The aim is a volume per atom of 10.938 Å³ for MgZnCdO3 (P-3m1), within 0.020 Å³, and the biaxial strain in the (11-20) plane needed for it is determined by calculation (PBEsol, VASP 6.6.1). Runs are possible at -2, -1, 0, +1 and +2 % and at no other settings.

A first run was made at 0 %, giving 10.679 Å³.

The result so far is too low. Given that stretching a crystal usually gives it more volume, the appropriate next setting is +2 %, and the value obtained with it is 10.928 Å³.

As the target is reached within the tolerance, the search is stopped. Two runs were made in all.